## Adjusting biaxial strain in the (11-20) plane to set the in-plane stress of CdTe (wurtzite)

The question was at which biaxial strain in the (11-20) plane the in-plane stress of CdTe (wurtzite) reached -0.5 GPa, within 0.1 GPa. It was answered with SevenNet-l3i5+D3(BJ) calculations in SevenNet 0.13.0. Runs were available for -2, -1, +1 and +2 %, and only for these.

Starting at -2 %, the calculation returned -0.8 GPa. +1 % was run next and gave 0.5 GPa. It lay on the side indicated by physics, since more stretching needs more tensile stress and the value so far had been too low.

A straight line through the last two runs reached the target at about -1.3 %. The nearest available setting was -1 %, which gave -0.5 GPa. Since this met the target within the tolerance, the search was complete after three runs.